## Step by step: choosing the biaxial strain in the (001) plane for a wanted density of states near the Fermi level in TiAl3 (I4/mmm)

In this example we wanted to know at which biaxial strain in the (001) plane the density of states near the Fermi level of TiAl3 (I4/mmm) reached 0.49 states/eV per atom, within 0.01 states/eV per atom. We answered this with LDA calculations in SIESTA 5.4.2. As a first step, done beforehand, the crystal structures had been relaxed with PBEsol. We restricted ourselves to -3, -1.5, 0, +1.5 and +3 %, because no calculations could be carried out at any other setting.

As a starting point we chose 0 %. The result was 0.44 states/eV per atom.
Too low. One run did not tell us the direction, so we made a second one at +3 % and got 0.54 states/eV per atom.
A straight line through the last two runs reached the target at about +1.5 %. The nearest setting available was +1.5 %, which gave 0.49 states/eV per atom.
This was within the tolerance, so the search stopped here.